**Searching among crystals that contain zinc for a crystal with a chosen formation energy**

Target for this search: a formation energy of -1.562 eV/atom, within 0.060 eV/atom, among 9 crystals that contain zinc. Candidates are calculated in turn with PBEsol in GPAW.

The mean atomic mass is already known for each candidate and is listed below.

```
candidate             mean atomic mass (u)
ZnSiSbP (I2_12_12_1)                  61.5
ZnCdSi2O6 (C2/c)                      33.0
ZnHg5Te6 (P31m)                      152.8
Zn3Te2S (P3m1)                        80.6
Zn2Cd2GeSnO8 (Pmm2)                   48.2
Zn4SiGe3As8 (C2)                      69.2
ZnCo (CsCl type)                      62.2
SrZnNF (P4/nmm)                       46.5
Zn2GeO4 (I-42d)                       38.2
```

Among crystals that contain zinc, a higher mean atomic mass has mostly gone with a higher formation energy in earlier results, and the choice here follows this. The first candidate is ZnCo, with a formation energy of 0.020 eV/atom. Since the result is too high, ZnCdSi2O6 is chosen next for its lower mean atomic mass of 33.0 u, and it gives -2.174 eV/atom. Joining the last two results by a straight line gives a mean atomic mass of about 41.1 u. Zn2GeO4, with 38.2 u, is nearest among those left and yields -1.577 eV/atom. This crystal is the one that was looked for, and the search ends here.